This study addressed the biaxial strain in the (0001) plane required for a band gap of 2.61 eV in Al2Se3 (R3), within 0.02 eV. The band gap was calculated with GLLB-SC using GPAW 26.7.0. The crystal structures had been relaxed with r2SCAN before these calculations. Only the settings 0, +0.75, +1.5 and +2.25 % were available for the calculations.

A first calculation was performed at 0 % and yielded 2.73 eV. With the first result too high at an end of the available range, all remaining candidates lay on a single side. +0.75 % was tried next and gave 2.64 eV. The previous step moved toward the target without reaching it. A run further along, at +2.25 %, yielded 2.47 eV. Because the target lay between the results at +0.75 % and +2.25 %, the search continued at +1.5 %, which gave 2.56 eV. No available setting met the target. The target of 2.61 eV lay between the results for +0.75 % and +1.5 %, which are neighbouring settings, but neither result fell within the tolerance. The closest was +0.75 %, with 2.64 eV. Linear interpolation between the two results placed the target at about +1.03 %.